Problem: at which share of Ge replaced by Hf does the lattice parameter b of Si3Ge3N8 (Imm2) reach 6.00 Å, to within 0.02 Å? We answer this with PET-MAD-S 1.6 calculations in UPET. Keep in mind that calculations are available only at 0, 33.3, 66.7 and 100 %, so the answer has to be one of these settings.

A first run at 0 % gives 5.65 Å. A value that is too low at an extreme setting leaves only one direction open. Accordingly, 33.3 % was examined next, and it gave 5.78 Å. From the last two runs, a linear estimate gives roughly 90 %. The closest available choice is 100 %, where we find 6.14 Å. Drawing a straight line through the last two results, we expect the target at about 74 %. The nearest setting we can use is 66.7 %, and it gives 6.00 Å. This meets the target of 6.00 Å within the tolerance, so no further runs are needed.